A search of crystals of space group C2/m for a given minimum direct gap

The task is to find, among 13 crystals of space group C2/m, one with a minimum direct gap of 1.23 eV, within 0.10 eV. Candidates are calculated one by one with LDA in Quantum ESPRESSO. The formation energy of every candidate has been calculated before. These values appear in the table.

```
candidate	formation energy (eV/atom)
Y6ScGaN8	-1.85
LaYO3	-3.82
Sr3Ca2O5	-3.19
In2Si2O7	-2.62
AlInO3	-2.55
MgZn2O3	-2.09
Sc2InN3	-1.53
Y6ScInN8	-1.84
Sc2AlIn3N6	-0.99
ScGaN2	-1.29
Li2HfO3	-3.14
Sc3GaIn2N6	-1.15
Sc2AlN3	-2.00
```

Among crystals of space group C2/m, those with a higher formation energy mostly have a smaller minimum direct gap. We use this trend to choose the next candidate. The first candidate is Sr3Ca2O5. Its minimum direct gap comes out at 3.30 eV. The result is above the target, so we pick a crystal with a higher formation energy. This is Y6ScInN8, with −1.84 eV/atom. It yields 0.64 eV. Drawing a straight line through the last two points gives a formation energy near −2.14 eV/atom. MgZn2O3, at −2.09 eV/atom, is the nearest remaining choice. It yields 2.42 eV. A linear estimate from the last two results points to a formation energy of about −1.92 eV/atom. The closest candidate left is Y6ScGaN8, with −1.85 eV/atom. Its result is 0.52 eV. A straight line through the two latest results hits the target at a formation energy of roughly −1.94 eV/atom. The best match left is Sc2AlN3 with −2.00 eV/atom. Its value is 1.18 eV. Its result meets the target of 1.23 eV. This crystal is the answer.